## Finding the biaxial strain in the (0001) plane that gives Ca2AuBrO2 (R-3m) the wanted density

Let's find which biaxial strain in the (0001) plane brings the density of Ca2AuBrO2 (R-3m) to 5.386 g/cm³, within 0.020 g/cm³. The calculations use HSE06 in the unnamed code. The set of possible runs is limited to -4.5, -3, -1.5 and 0 %.

We start at -1.5 % and get 5.499 g/cm³.

The value so far is too high. We know that stretching a crystal usually lowers its density, so the next setting should lie on the side that corrects this. That points to 0 %, which gives 5.384 g/cm³.

That meets the target of 5.386 g/cm³ within the tolerance. The search took two runs in total.